Using SevenNet-l3i5+D3(BJ) in SevenNet 0.13.0, we search for the biaxial strain in the (110) plane at which the mean nearest-neighbour distance of Ba2ZrTiO6 (Fm-3m) equals 2.1663 Å to within 0.0010 Å. The calculations, however, can be carried out only at -1.6, -0.8, 0, +0.8 and +1.6 %, so any answer has to come from among these settings.

Starting at 0 %, we obtain 2.1904 Å. So far the result is too high. Physics tells us that stretching a crystal usually moves its atoms apart, and following that hint we move to -1.6 %, where the value comes out at 2.1659 Å. The result therefore lies close enough to the target of 2.1663 Å, and we stop after two runs. If we interpolate between the runs, the value of exactly 2.1663 Å corresponds to about -1.574 %.